For Pt2SnSe4S2 (single layer), the share of Se replaced by Te is sought at which the lattice parameter a equals 6.3979 Å within 0.0100 Å. The search uses MACE-MPA-0+D3(BJ) as implemented in MACE. It should be borne in mind that the workflow permits runs at 0, 25, 50, 75 and 100 % alone.

The search begins at 100 %, where the value is 6.5778 Å.

Next is 75 %, which gives 6.5081 Å. It was chosen because the first run, at an extreme of the range, gave a value above the target, so only one side of the range was left to search.

Fitting a straight line to the last two results puts the target at roughly 35 %. The closest setting that can be used is 25 %, and it gives 6.3933 Å.

This is within tolerance of the target, so the search ends here.